Search among crystals that contain tellurium for a target minimum direct gap

Which of 17 crystals that contain tellurium has a minimum direct gap of 1.3 eV, within 0.1 eV? Candidates are calculated one by one, using PBEsol in Elk 10.4.9. The following table gives the known mean atomic mass for every candidate.

| candidate | structure | mean atomic mass (u) |
|---|---|---|
| HgPbTe2 | P3m1 | 165.75 |
| HgTe | P3_221 | 164.09 |
| Mg3Ag2Te4 | P-43m | 88.78 |
| NaLaTe2 | R-3m | 104.27 |
| ZnCdTe2 | P3m1 | 108.25 |
| YTlTe2 | R-3m | 137.12 |
| Zn2TeSe | R3m | 84.33 |
| MgZnTe2 | P3m1 | 86.22 |
| KCuTe | P6_3/mmc | 76.75 |
| Cd3Te2Se | I-4m2 | 111.90 |
| Zn2TeSe | P-4m2 | 84.33 |
| Pb2TeSe | R-3m | 155.24 |
| SiTe2 | I-42d | 94.43 |
| TiFeTe | half-Heusler | 77.10 |
| K2Te | antifluorite | 68.60 |
| Hf2TeN2 | Immm | 102.52 |
| NaSbTe2 | R-3m | 99.99 |

Earlier results for crystals that contain tellurium show that those with a higher mean atomic mass mostly have a smaller minimum direct gap. This guides the choice of candidates.

1. The first candidate is HgPbTe2, with a minimum direct gap of 0.5 eV.
2. This is below the target, so a crystal with a lower mean atomic mass was chosen next: Cd3Te2Se, whose mean atomic mass is 111.90 u. It gives 0.5 eV.
3. Next comes K2Te, chosen for its lower mean atomic mass of 68.60 u because the last result was too low, and it yields 2.3 eV.
4. The last two results, joined by a straight line, point to a mean atomic mass of about 92.66 u. SiTe2, with 94.43 u, is the closest remaining candidate and gives 1.3 eV.

That identifies the crystal sought. The search is complete after four runs.